Using TPSS in VASP 6.6.1, we calculate the band gap of 16 crystals that contain indium one by one until one comes within 0.10 eV of 3.63 eV. The structures used here come from an earlier relaxation with PBEsol. Known mean atomic mass of the candidates:

| candidate | mean atomic mass (u) |
|---|---|
| Al3InO6 (R3) | 29.2 |
| GaInAsP (I2_12_12_1) | 72.6 |
| InCu7O4 (P2/m) | 52.0 |
| InAs (zinc blende) | 94.9 |
| Y2Al3In3N8 (R-3m) | 44.7 |
| ScInO3 (R32) | 41.6 |
| ScIn3 (Cu3Au type) | 97.4 |
| In2O3 (R-3c) | 55.5 |
| YbInAu2 (Heusler) | 170.5 |
| AlInBi2 (F-43m) | 139.9 |
| ScInSiGeO7 (P1) | 33.9 |
| InAu2As2P (P3m1) | 114.9 |
| AlGa3In2N6 (P31m) | 45.8 |
| In3As2P (C222_1) | 87.5 |
| GaIn2Sb2As (Imm2) | 103.0 |
| Y3ScGaInN6 (Cm) | 48.4 |

The choice is guided by a trend seen in earlier results for crystals that contain indium: the ones with a higher mean atomic mass mostly have a smaller band gap. First up is InCu7O4, with a band gap of 0.00 eV. Since that falls short, we go for a lower mean atomic mass. Al3InO6, with a mean atomic mass of 29.2 u, gives 3.80 eV. A linear estimate based on the last two results lands at a mean atomic mass of about 30.2 u. The nearest remaining candidate, ScInSiGeO7 (33.9 u), gives 3.61 eV. With 3.61 eV, ScInSiGeO7 is within range of 3.63 eV. The search needed three runs.